### Screening crystals of four elements by band gap

Target: a band gap of 2.86 eV, give or take 0.10 eV. Candidates: 11 crystals of four elements. Method: r2SCAN in VASP, one crystal per run. Known formation energies of the candidates, from earlier calculations:

| candidate | formation energy (eV/atom) |
|---|---|
| AlGaAg2S4 (P222_1) | -0.7802 |
| Al6Sb2AsP3 (Pm) | -0.5053 |
| HfTiMoN3 (Pm) | -1.4646 |
| YAl2BiO6 (P-3m1) | -2.8507 |
| BiSbTe2S (Cm) | -0.2278 |
| TiNbAl2Ru4 (R-3m) | -0.8068 |
| ScBi2S4I (P4/mmm) | -0.7577 |
| Ca2ScTaO6 (Fm-3m) | -3.3929 |
| ScAlB2N4 (P3m1) | -0.9627 |
| Ca2TiSiO6 (Fm-3m) | -3.3189 |
| ZrTiGe2O6 (Pmm2) | -2.3887 |

Earlier results on crystals of four elements link the two properties. Where the formation energy is higher, the band gap is mostly smaller, and this guides which candidate to try.

The first run, for ScBi2S4I, gives 0.00 eV. The result is below the target, so we move to a lower formation energy. Ca2ScTaO6 has -3.3929 eV/atom and gives 3.71 eV. Linear estimate from the last two results: a formation energy of about -2.7891 eV/atom. The closest remaining candidate is YAl2BiO6 (-2.8507 eV/atom). Result: 2.34 eV. A linear estimate puts the required formation energy at about -3.0565 eV/atom. Among the remaining crystals Ca2TiSiO6, at -3.3189 eV/atom, is nearest. Its result is 2.88 eV. This crystal meets the condition, and the search ends here.